So here's the problem: for ZnSiPbS4 (R3m), what pressure gives a density of 4.620 g/cm³, to within 0.030 g/cm³? We'll work it out with optB88-vdW calculations in CP2K. We can only run the calculation at a fixed set of settings, namely 0, 1.5, 3, 4.5 and 6 GPa.

Starting at 0 GPa, the result is 4.313 g/cm³.

The value so far is too low. We know that pressure raises the density, so the next setting should lie on the side that corrects this. That points to 3 GPa, which gives 4.689 g/cm³.

Somewhere between 0 GPa and 3 GPa the target must be reached, so we try 1.5 GPa next and get 4.526 g/cm³.

Between 1.5 GPa and 3 GPa there is no other setting to try, and the target of 4.620 g/cm³ lies between their results. Neither is within the tolerance. The best we have is 3 GPa, with 4.689 g/cm³. A straight-line interpolation suggests the target would sit near 2.4 GPa.